## Search among crystals of space group P-3m1 for a set mean nearest-neighbour distance

Which of 10 crystals of space group P-3m1 has a mean nearest-neighbour distance of 2.56 Å, to within 0.03 Å? Each candidate is calculated in turn with PBE in VASP 6.6.1.

Known values of mean atomic mass for the candidates are as follows.

| candidate | mean atomic mass (u) |
|---|---|
| Y2PTe2O | 80.00 |
| CeCuSnH | 80.85 |
| ScGa3O6 | 35.01 |
| La2SeO2 | 77.76 |
| LaYAl2O6 | 37.78 |
| Ag3I2Br | 109.55 |
| FeCoSi | 47.62 |
| MnPtSe2 | 101.99 |
| VWN2 | 65.70 |
| PdRu4 | 102.14 |

For crystals of space group P-3m1, previous results suggest that the mean nearest-neighbour distance is mostly larger when the mean atomic mass is higher, and the candidates are chosen with this in mind.

The first candidate is Ag3I2Br, with a mean nearest-neighbour distance of 3.01 Å. Too high, so La2SeO2 is chosen next for its lower mean atomic mass of 77.76 u. Its result is 2.56 Å. That matches the target of 2.56 Å, and the search stops after two runs.